Finding the strain along [0001] under uniaxial stress at which Sc2GaInO6 (P-3m1) reaches a target volume per atom

Which strain along [0001] under uniaxial stress gives Sc2GaInO6 (P-3m1) a volume per atom of 12.42 Å³? We accept results within 0.01 Å³. The calculations use Quantum ESPRESSO 7.5 with PBE. Only a fixed set of settings can be used. These are -1.5, -0.75, 0, +0.75 and +1.5 %.

We start at 0 %. The result is 12.53 Å³. From physics we know that stretching a crystal usually gives it more volume. The current value is too high, so we move to -0.75 %. The result is 12.48 Å³.

By a straight line through the last two runs, the target lies near -1.65 %. The nearest setting is -1.5 %. It yields 12.42 Å³. The value matches 12.42 Å³ within the tolerance, and no further run is needed.